Among 10 crystals that contain carbon, which one reaches a density of 6.19 g/cm³, within 0.20 g/cm³? We calculate the density with PBEsol in Quantum ESPRESSO, candidate by candidate.

The candidates and their known mean atomic mass:

```
candidate	structure	mean atomic mass (u)
Ti2HC	R-3m	27.19
V6CN5	P2/m	32.31
Nb2SiC	R-3m	56.48
Ta3SiC4	P-43m	77.37
Hf7TiC5	Cm	104.41
NbVCN	Pmm2	42.47
Mo3B2C	Amm2	53.58
Ge3C	P-6m2	57.48
SiC3	P-4m2	16.03
TiVC	R3m	36.94
```

We know something from earlier results. In crystals that contain carbon, the density is mostly higher when the mean atomic mass is higher. The search uses this.

The search begins with Nb2SiC, which gives 6.75 g/cm³.

Above the target, so we move to a lower mean atomic mass. Mo3B2C (53.58 u) yields 8.27 g/cm³.

Mo3B2C did not behave as the rule of thumb predicts. Its result is further from the target. The mean atomic mass is only part of the picture. We are above the target. We pick a crystal with a lower mean atomic mass. That is V6CN5, with 32.31 u, and it gives 6.31 g/cm³.

This is the crystal we were looking for. Its result matches the target, 6.19 g/cm³.